Among 11 crystals of three elements, one with an effective electron mass of 0.72 mₑ, within 0.03 mₑ, was sought. Candidates were calculated one after another with PBE in VASP. Values of band gap for all candidates were available from earlier calculations and are tabulated below.

```
candidate,band gap (eV)
Hf3TiO8 (P-43m),3.4
GaAlSb2 (Pmc2_1),0.4
ZrGeO3 (Amm2),2.5
Lu2Ge2O5 (P-3m1),0.8
K8Se3S (Pm-3m),2.1
Al4SbAs3 (Cm),1.0
Cs3IBr2 (P-6m2),3.7
SiP2O7 (P6_3/m),5.8
MgCdS2 (R-3m),1.4
PtPbCl6 (R-3m),1.5
GaIn3P4 (P-43m),0.6
```

The search drew on earlier results for crystals of three elements, in which a larger band gap mostly coincided with a larger effective electron mass.

1. Candidate 1, Lu2Ge2O5, gave an effective electron mass of 0.41 mₑ.
2. Too low. A larger band gap was sought, and PtPbCl6, at 1.5 eV, gave 0.73 mₑ.

This crystal met the target, so the search stopped here.